Calculations with PBE in VASP are used to find at which strain along [001] under uniaxial stress the band gap of BaCdBiF (P4/nmm) equals 0.15 eV, within 0.01 eV. Calculations are available only at -1, 0, +1 and +2 %.

The calculation at 0 %, the first in the series, gives 0.19 eV. The result lies above the target. Since one run cannot show the direction, a second one is made at -1 %. It yields 0.15 eV. This meets the target of 0.15 eV within the tolerance, which ends the search.